Target: an elastic constant C33 of 749.6 GPa ± 20.0 GPa, among 14 crystals that contain tungsten. Each elastic constant C33 is calculated individually with PET-MAD-S 1.6 in UPET.

Earlier calculations give the following values of volume per atom for the candidates.

| candidate | structure | volume per atom (Å³) |
|---|---|---|
| WMoSe6 | P4/mmm | 29.286 |
| Cu2WSnO6 | R-3 | 10.947 |
| TaW2Mo3 | P4/mmm | 16.172 |
| HfWCN | P4/mmm | 11.013 |
| Hf3W3Sb2 | R32 | 18.550 |
| VWCN | P3m1 | 9.670 |
| Li6WSnS8 | P-42m | 27.319 |
| WMoSiB | P3m1 | 13.006 |
| AlW6SiC4 | P-6m2 | 12.120 |
| AlWN2 | P6_3/mmc | 9.349 |
| Al5PtW2 | P4/mmm | 15.116 |
| Li2WPbO6 | P4/m | 12.002 |
| WMo2S9 | P-3m1 | 25.353 |
| WO3 | R-3c | 13.257 |

Earlier results for crystals that contain tungsten show that those with a larger volume per atom mostly have a lower elastic constant C33. This guides the choice of the next candidate.

We start with WMoSiB. Its elastic constant C33 comes out as 412.5 GPa. Too low. The next candidate, AlWN2, has a smaller volume per atom of 9.349 Å³ and gives 762.2 GPa. This crystal matches the target of 749.6 GPa, and the search ends after two runs.